# Candidates among crystals that contain gallium for a required band gap

A band gap of 0.7 eV, within 0.1 eV, was sought among 11 crystals that contain gallium by calculating one candidate at a time with revPBE in GPAW 26.7.0. The geometries were taken from an earlier relaxation with PBEsol. The mean atomic mass of each candidate is already known and is listed below.

| candidate | mean atomic mass (u) |
|---|---|
| Ga2TeSe (R-3m) | 86.5 |
| Ga5AsP4 (Cm) | 54.7 |
| Ga5As3P2 (Cm) | 63.5 |
| AlGa5P6 (Cm) | 46.8 |
| GaIn3Sb4 (P-43m) | 112.7 |
| Al3GaO6 (Cm) | 24.7 |
| GaAlSb2 (R-3m) | 85.1 |
| AlGa3AsP3 (Cm) | 50.5 |
| Sc2Al4GaBN8 (I-4m2) | 24.4 |
| Ga2InSbP2 (P3m1) | 73.0 |
| ZrGa2PbO6 (R32) | 53.4 |

Earlier results for crystals that contain gallium show that those with a higher mean atomic mass mostly have a smaller band gap. This relation was used to guide the choice of candidates.

The search was begun with GaAlSb2, for which 0.0 eV was obtained. As the value fell short of the target, Ga5As3P2, whose mean atomic mass is lower at 63.5 u, was calculated next and gave 1.1 eV. Drawing a straight line through the last two results gives a mean atomic mass of about 71.4 u. Calculation of Ga2InSbP2, the nearest remaining candidate at 73.0 u, yielded 0.0 eV. The search for a crystal with a target of 0.7 eV ended without success. It was inferred from the results and from the guiding rule that the mean atomic mass of such a crystal should lie between 63.5 u and 73.0 u. No untried candidate was available in this range, and the closest result recorded was Ga5As3P2's, at 1.1 eV.